**Which biaxial strain in the (10-10) plane gives the wanted maximum atomic spin moment for TiVCrN3 (P3m1)**

At which biaxial strain in the (10-10) plane does the maximum atomic spin moment of TiVCrN3 (P3m1) equal 2.32 μB, within 0.01 μB? Calculations with PBE in VASP 6.6.1 settle it. Only -1.6, -0.8, 0, +0.8 and +1.6 % can be used. Other settings are not available for runs.

The search starts at 0 %. The result is 2.40 μB. Too high so far. To find the direction, the next run is at -0.8 %. The result is 2.36 μB. A straight line through the last two runs reaches the target at about -1.60 %. The nearest available setting is -1.6 %. It gives 2.32 μB. That is close enough to 2.32 μB. No further runs are needed.